Selecting among films with (110) faces that contain copper by work function

The aim here is to find which of 13 films with (110) faces that contain copper has a work function of 4.8 eV within 0.1 eV, calculating the work function with PBEsol in GPAW for one candidate at a time.

The table below lists the mean nearest-neighbour distance of each candidate, as known from earlier calculations.

| candidate | crystal structure | film | mean nearest-neighbour distance (Å) |
|---|---|---|---|
| Ga6Cu5Pt4(110) | – | 10 Å, Pt at the surface | 2.4504 |
| CoCu3(110) | P4/mmm | 3.5 Å | 2.3905 |
| Hf4CuAu(110) | – | 9 Å, Cu at the surface | 2.7575 |
| Al2Cu(110) | antifluorite | 6.1 Å | 2.4726 |
| Ti5Al3Cu2(110) | – | 10 Å, Cu at the surface | 2.6570 |
| AlCoCu(110) | half-Heusler | 3.9 Å | 2.3660 |
| AlGaCu(110) | half-Heusler | 12.2 Å | 2.4826 |
| Zr2Cu(110) | I4/mmm | 4.5 Å | 2.6153 |
| NiCu3(110) | Pmmm | 8.2 Å | 2.4646 |
| Cu(110) | fcc | 5.0 Å | 2.4577 |
| MgCuBi(110) | half-Heusler | 6.7 Å | 2.6671 |
| HfCu(110) | CsCl type | 6.8 Å | 2.7185 |
| AlInCu(110) | Fmmm | 4.4 Å | 2.5786 |

For films with (110) faces that contain copper, previous results indicate that the work function is mostly smaller when the mean nearest-neighbour distance is larger, and the search made use of this.

Al2Cu(110) is taken first, and its work function comes to 4.5 eV.

Being too low, the result leads to CoCu3(110), a candidate with a smaller mean nearest-neighbour distance of 2.3905 Å. Its calculation gives 4.8 eV.

This is the crystal the search was looking for, so no further candidates were examined.